At which pressure does the lattice parameter a of YIr2Si2 (I4/mmm) come to 4.0074 Å, within a tolerance of 0.0030 Å? Calculations with r2SCAN, carried out in the unnamed plane-wave code, are used to answer this. Runs were possible at 0, 3, 6 and 9 GPa only, and the discussion below is confined to these settings.

The first calculation, at 0 GPa, gives 4.0622 Å. At 6 GPa, the calculation gives 4.0251 Å. This setting was selected because the preceding value was too high and because pressure usually shortens the lattice parameters. A straight line through the last two results reaches the target at about 8.9 GPa. The nearest available setting is 9 GPa, which gives 4.0081 Å. This is sufficiently close to the target value of 4.0074 Å, and the search ends here.